We look for the pressure at which Ga2B4AsN5 (P3m1) has a volume per atom of 10.79 Å³. A deviation of up to 0.02 Å³ is accepted. The calculations use PBE+D3(BJ) in VASP. The only settings that can be computed are 0, 0.5, 1 and 1.5 GPa.

The first run is at 0.5 GPa. It gives 10.65 Å³. At this point the value is too low. The relevant fact is that pressure lowers the volume per atom. This points to 0 GPa as the next setting. The run gives 10.79 Å³. That meets the target of 10.79 Å³. No further runs are needed.